Using VASP 6.6.1 with PBEsol, we look for the biaxial strain in the (0001) plane at which the in-plane stress of Hf2NiPtSn2 (R3m) comes to -2.955 GPa, to within 0.400 GPa. Sampling is restricted to -1.5, -0.75, +0.75 and +1.5 %, with nothing in between.

First run: +1.5 %, giving 3.910 GPa. Next is -0.75 %, chosen because more stretching needs more tensile stress and the value so far is too high. It gives -2.105 GPa. That step went the right way but not far enough, so -1.5 % is next. It gives -4.311 GPa. The search ends without a match. Results for -1.5 % and -0.75 %, which are neighbours among the available settings, lie on either side of -2.955 GPa, yet both fall outside the tolerance. The nearer one is -0.75 %, with -2.105 GPa. Linear interpolation puts the target at roughly -1.04 %.